Finding a target minimum direct gap among crystals of three elements

Target: minimum direct gap equal to 1.8 eV within 0.1 eV, among 10 crystals of three elements. Method HSE06, code VASP, one candidate per run. All calculations use structures relaxed previously with rev-vdW-DF2.

Candidates with their known mean atomic mass:

```
candidate          mean atomic mass (u)
GePbO2 (P4/nmm)                    78.0
Sc4GeTe7 (P-3m1)                   95.5
Mo2Te3S (P3m1)                    101.1
AlBN2 (Pmma)                       16.5
Al3B5N8 (Pm)                       15.4
GeSnO2 (Cmc2_1)                    55.8
CdPSe3 (R-3)                       76.1
ZrSn3S8 (Pm)                       58.7
AlB5N6 (Amm2)                      13.8
Ge2As2Te5 (P-3m1)                 103.7
```

The choice is guided by earlier results for crystals of three elements, where a higher mean atomic mass mostly came with a smaller minimum direct gap. I started with GeSnO2. Result: 3.0 eV. Above target, so the next candidate has a higher mean atomic mass: GePbO2 at 78.0 u. It gives 2.4 eV. From a straight-line estimate the target should lie at a mean atomic mass of about 100.2 u. Next is Mo2Te3S (101.1 u), giving 1.0 eV. A linear estimate through the last two runs gives about 87.9 u in mean atomic mass. The closest candidate not yet run is Sc4GeTe7, at 95.5 u. It gives 1.8 eV. That is close enough to 1.8 eV to be within the tolerance, so this crystal is the one sought.